### Screening films with (11-20) faces that contain carbon for a given electron affinity

Here we search 10 films with (11-20) faces that contain carbon for an electron affinity of 3.167 eV, allowing 0.090 eV. The calculations use r2SCAN in VASP and treat one candidate at a time.

Before starting, it helps to recall the band gap of the candidates, known from earlier calculations:

```
candidate         crystal structure    film  band gap (eV)
TaSiC2(11-20)                   R3m   6.4 Å          0.316
Si2Ge2SnC(11-20)               P3m1   7.6 Å          0.156
Sc2SeC(11-20)                   R3m   5.6 Å          1.039
Ge3Sn2C(11-20)                 P3m1   3.9 Å          0.522
SiC2(11-20)                    P3m1   5.9 Å          0.557
CaCN2(11-20)                   R-3m   7.4 Å          3.431
Si4C(11-20)                     R3m   3.5 Å          0.805
BaMgC2O6(11-20)                R-3m  10.1 Å          4.443
Ge5C(11-20)                    P3m1   3.8 Å          0.533
Zr2TaSiC4(11-20)               P3m1   6.8 Å          0.217
```

Earlier results for films with (11-20) faces that contain carbon show that those with a larger band gap mostly have a smaller electron affinity. We use this to guide the choice of candidates.

For BaMgC2O6(11-20), the first crystal we calculate, the electron affinity is 2.434 eV.

Since the value is too low, the next candidate should have a smaller band gap. We take CaCN2(11-20), with 3.431 eV, which gives 1.288 eV.

For CaCN2(11-20), the value went the wrong way, contrary to the rule of thumb. The band gap evidently does not decide everything, and the search goes on. We are below the target, and a crystal with a smaller band gap comes next: Sc2SeC(11-20), at 1.039 eV. Its result is 2.632 eV.

The result is below the target. We therefore choose a candidate with a smaller band gap, namely Zr2TaSiC4(11-20) at 0.217 eV, and obtain 3.182 eV.

Since this falls within the tolerance, this crystal is the answer, found after four runs.